At which biaxial strain in the (010) plane does the minimum direct gap of SiSn3O8 (Pmmm) come to 1.093 eV, within 0.040 eV? We answer this with r2SCAN+rVV10 calculations in the unnamed plane-wave code. The crystal structures used here had been relaxed beforehand with PBE. The workflow supports runs at -2, -1, 0, +1 and +2 % and at no other settings.

At 0 %, the first run gives 1.483 eV.

Too high so far. Since one run gives no direction, we add a run at +1 % and get 1.282 eV.

Drawing a straight line through the last two results puts the target at about +1.9 %. We run at +2 %, the closest setting available, and get 1.079 eV.

That is inside the tolerance for a target of 1.093 eV, so we stop after three runs.